Among 12 point defects in crystals that contain arsenic, one with a change in volume per atom of -3.8 %, within 0.1 %, is sought. Candidates are calculated one at a time with GFN1-xTB in tblite. Earlier calculations give the following values of distance to the site's neighbours for the candidates:

```
candidate    crystal structure                      defect  mean distance to neighbours (Å)
Ga2In3As5                I-4m2                      20% Te                           2.8797
Al2Ga4As3P3                 Pm  Se-doped, cell of 24 atoms                           2.5445
Ga6SbAs5                  P31m  Cd-doped, cell of 36 atoms                           2.6951
InAs               zinc blende   N-doped, cell of 32 atoms                           2.2661
GaAlAs2                    R3m  Sb-doped, cell of 28 atoms                           2.6248
AlIn2AsP2                 P3m1  Te-doped, cell of 24 atoms                           2.8413
Al3AsP2                   P3m1  Ga-doped, cell of 24 atoms                           2.4673
In5As2P3                  Imm2  Pb-doped, cell of 30 atoms                           2.6622
AlGa3As2P2                Pmm2                    16.7% Cd                           2.6754
GaAs               zinc blende                    6.25% Sb                           2.7354
Ga4SbAs3                  P3m1  In-doped, cell of 32 atoms                           2.7090
Al2Ga3As5                 Imm2  Si-doped, cell of 30 atoms                           2.3665
```

For point defects in crystals that contain arsenic, earlier results link a larger distance to the site's neighbours mostly to a larger change in volume per atom. The search uses this to choose candidates. Starting with In-doped Ga4SbAs3 gives 0.0 %. The result is too high, so Ga-doped Al3AsP2 follows, with a smaller distance to the site's neighbours of 2.4673 Å. It yields 0.3 %. With Ga-doped Al3AsP2, the result moves away from the target despite its distance to the site's neighbours. The search proceeds. To bring the value down, N-doped InAs with a smaller distance to the site's neighbours (2.2661 Å) is calculated next: -3.8 %. This crystal meets the target -3.8 % within the tolerance and ends the search after three runs.